At what pressure does the lattice parameter c of GaBAs2 (R3m) reach 18.443 Å, within 0.030 Å? We answer this with PBE calculations in GPAW 26.7.0. Runs are limited to 0, 3, 6 and 12 GPa, and no intermediate settings are available.

Starting at 0 GPa, we obtain 18.662 Å.

Physically, pressure usually shortens the lattice parameters. As the value so far is too high, the next run was made with 6 GPa, which yields 18.362 Å.

From the last two runs, a linear estimate puts the target at roughly 4.4 GPa. The run at 3 GPa, the nearest available setting, gives 18.500 Å.

The target of 18.443 Å falls between the results obtained for 3 GPa and 6 GPa, two adjacent settings, and both miss it by more than the tolerance. The search therefore ends with 3 GPa as the closest setting, at 18.500 Å. A straight line through the two results reaches the target near 4.2 GPa.